Among 9 crystals that contain tellurium, we searched for one with an effective electron mass of 0.080 mₑ, within 0.010 mₑ, calculating one candidate at a time with CP2K at the PBE+D3(BJ) level. Structural relaxation preceded these calculations and was done with PBE.

From earlier calculations, the minimum direct gap is available for all candidates. These values are listed below.

| candidate | structure | minimum direct gap (eV) |
|---|---|---|
| MgZn2CdTe4 | Cm | 1.06 |
| Cd3Pb3Te4Se2 | P3m1 | 0.53 |
| K6HgTe4 | P6_3mc | 1.31 |
| AlGaCu2Te4 | I-4 | 0.40 |
| Cs2Zn3TeN2 | P6/mmm | 0.41 |
| Li2GeTeO6 | R3 | 1.78 |
| Zn5Te2Se2S | R3m | 0.36 |
| K6MgTe4 | P6_3mc | 1.92 |
| Zn5TeSe2S2 | I-4m2 | 0.98 |

The choice among the candidates is guided by earlier results for crystals that contain tellurium, in which a larger minimum direct gap mostly came with a larger effective electron mass.

We began with K6MgTe4, whose effective electron mass comes out as 0.267 mₑ. With the result above the target, we turned to K6HgTe4, whose minimum direct gap of 1.31 eV is smaller, and found 0.279 mₑ. Contrary to the rule of thumb, the result for K6HgTe4 moved away from the target, which shows that the minimum direct gap alone does not determine the outcome. Being too high, this led us to a candidate with a smaller minimum direct gap, namely Cd3Pb3Te4Se2 (0.53 eV), for which the calculation gives 0.338 mₑ. The result for Cd3Pb3Te4Se2 runs counter to the rule of thumb and lies further from the target, so the minimum direct gap does not settle the matter by itself. Being too high, this led us to a candidate with a smaller minimum direct gap, namely Zn5Te2Se2S (0.36 eV), for which the calculation gives 0.081 mₑ. Since this lies within the tolerance, this crystal is the one that was looked for, and four runs were needed in all.